The biaxial strain in the (0001) plane at which Ag (hcp) reaches a chosen Fermi velocity

The Fermi velocity of Ag (hcp) depends on the biaxial strain in the (0001) plane, and the task is to find the setting at which it equals 13.3 ×10⁵ m/s within 0.1 ×10⁵ m/s. All calculations use LDA (VWN) in FLEUR. Structural relaxation had been carried out with LDA before the properties were calculated. The calculations are possible at the settings -3, -2, -1 and 0 % and at no others.

At −1 %, the first run gives a value of 13.0 ×10⁵ m/s.

This falls short of the target. To learn which way the setting has to go, a second run is made at −3 %, giving 13.3 ×10⁵ m/s.

This result lies close enough to the target, so no further runs are needed.